**Search for the strain along [010] under uniaxial stress that gives ThO2 (Pnma) the wanted minimum direct gap**

Here the question is at what strain along [010] under uniaxial stress the minimum direct gap of ThO2 (Pnma) comes to 5.145 eV within 0.020 eV, and it is answered by HSE06+D4 calculations run in the unnamed code. Prior to computing the properties, each structure was relaxed with r2SCAN. At -2, -1, 0, +1 and +2 %, and at no other setting, runs could be performed.

The search begins at 0 %, where the result is 5.042 eV. With the result too low and no direction yet known, a second calculation at +2 % gives 5.227 eV. The linear estimate based on the last two runs is about +1.1 %. Running at the nearest available setting, +1 %, yields 5.137 eV. That is close enough to 5.145 eV, and the search concludes after three runs.